Searching films with (001) faces for a chosen ionisation energy

Here the target is an ionisation energy of 6.00 eV, within 0.10 eV. There are 12 films with (001) faces to choose from. We work through them one at a time with PBE in GPAW. Earlier calculations give the mean nearest-neighbour distance of each candidate. They are listed below.

```
candidate     crystal structure                    film  mean nearest-neighbour distance (Å)
ZrO2(001)              I4_1/amd                  16.2 Å                                 2.08
Ti3S2O4(001)                  –   7 Å, S at the surface                                 2.02
CuAgF4(001)              P2_1/c                  11.4 Å                                 1.91
TlBr(001)             rock salt                  10.2 Å                                 3.30
SnO2(001)                     –  8 Å, Sn at the surface                                 2.02
HfSnO4(001)                P2/c                  10.6 Å                                 2.07
TaNO(001)                P2_1/c                   5.1 Å                                 1.93
BiS2(001)                  C2/m                  22.0 Å                                 2.43
MgS(001)              rock salt                  15.5 Å                                 2.58
PbS(001)              rock salt                  12.0 Å                                 2.74
ZnSnO3(001)                C2/m                  12.0 Å                                 1.97
ZnWO4(001)                 P2/c                  10.0 Å                                 1.83
```

Earlier results for films with (001) faces show a pattern. Those with a larger mean nearest-neighbour distance mostly have a lower ionisation energy. This guides our choice.

1. Start with SnO2(001). The calculated ionisation energy is 6.43 eV.
2. The result is above the target. We move to ZrO2(001), with a larger mean nearest-neighbour distance of 2.08 Å. Its result is 5.94 eV.

So this crystal is the one sought. We stop here.